Goal of this workflow: among 13 sheets that contain zirconium, find one whose band gap is within 0.050 eV of 0.901 eV. The candidates are calculated one at a time in GPAW 26.7.0 at the PBE+D3(BJ) level. From earlier calculations, the mean nearest-neighbour distance of every candidate is already known:

| candidate | form | mean nearest-neighbour distance (Å) |
|---|---|---|
| ZrHf2Se6 | 3 layers | 2.673 |
| ZrHfSe3S | single layer | 2.609 |
| ZrHfAs2Br2 | 2 layers | 2.676 |
| ZrPtSe2S2 | 2 layers | 2.483 |
| ZrSnN2Cl2 | single layer | 2.312 |
| ZrHf2S6 | single layer | 2.547 |
| ZrHf2TeS5 | 2 layers | 2.567 |
| ZrSnS4 | single layer | 2.558 |
| ZrTiBr2 | parallel, Br over Ti | 2.686 |
| Zr2TeSe3 | 2 layers | 2.711 |
| ZrS2 | 4 layers | 2.555 |
| ZrHf2Ti2S10 | 2 layers | 2.459 |
| ZrHfSe6 | single layer | 2.558 |

For sheets that contain zirconium, earlier calculations suggest that as mean nearest-neighbour distance rises, band gap tends to fall. The choice of the next candidate follows this trend. First up is ZrHfSe3S. The calculation gives a band gap of 0.513 eV. Too low, so we pick a candidate with a smaller mean nearest-neighbour distance. ZrHf2S6 has 2.547 Å and gives 1.150 eV. A straight line through the last two results puts the target at a mean nearest-neighbour distance of about 2.571 Å. Of the candidates left, ZrHf2TeS5 comes nearest with 2.567 Å, and it gives 0.000 eV. That is too low, so we move to a crystal with a smaller mean nearest-neighbour distance: ZrS2, at 2.555 Å. It gives 0.891 eV. Since the value is within the tolerance, this is the crystal the search was meant to find.